## Crystals that contain rhenium: selection of a candidate by mean nearest-neighbour distance

This search examines 15 crystals that contain rhenium for a mean nearest-neighbour distance of 2.47 Å, with a tolerance of 0.04 Å. Each candidate is calculated individually with PBE, using VASP. The candidates are listed below together with their mean atomic mass, which is known beforehand.

| candidate | structure | mean atomic mass (u) |
|---|---|---|
| AgReO4 | I4_1/a | 59.7 |
| ScRe6Ge6 | P6/mmm | 122.9 |
| TaReMo2P4 | Pmm2 | 85.4 |
| Co2ReWO8 | P2 | 51.3 |
| ReMo3Sb2S4 | Pm | 84.6 |
| ScRe2 | P6_3/mmc | 139.1 |
| ReWMoS9 | P3m1 | 62.9 |
| BaReBi2 | I-4m2 | 185.4 |
| ZrHfVRe3 | P6_3mc | 146.5 |
| TiReGe | P-62m | 102.2 |
| RuRe5 | P-62m | 172.0 |
| ReO3 | ReO3 type | 58.6 |
| AgReS4 | Fd-3m | 70.4 |
| Sr2MnReSb4 | I-4m2 | 112.9 |
| FeNiPtRe | Pmmm | 124.0 |

Among crystals that contain rhenium, a higher mean atomic mass has in earlier results mostly gone with a larger mean nearest-neighbour distance, and the selection is guided accordingly. For ScRe2, the first candidate, the mean nearest-neighbour distance comes out as 2.74 Å. This is too high, so a crystal with a lower mean atomic mass is taken next. The choice is Sr2MnReSb4, with a mean atomic mass of 112.9 u, and it gives 2.96 Å. Contrary to expectation, the result for Sr2MnReSb4 moves away from the target. Since the mean atomic mass does not account for everything, the search is continued. Since the result is too high, the search moves to a lower mean atomic mass. The candidate ReO3, whose mean atomic mass is 58.6 u, gives 1.90 Å. Drawing a straight line through the two most recent results, one expects the target at a mean atomic mass of roughly 87.8 u. Among those left, TaReMo2P4 (85.4 u) is nearest, and its result is 2.47 Å. The search among the crystals is therefore complete, with this crystal meeting the target of 2.47 Å.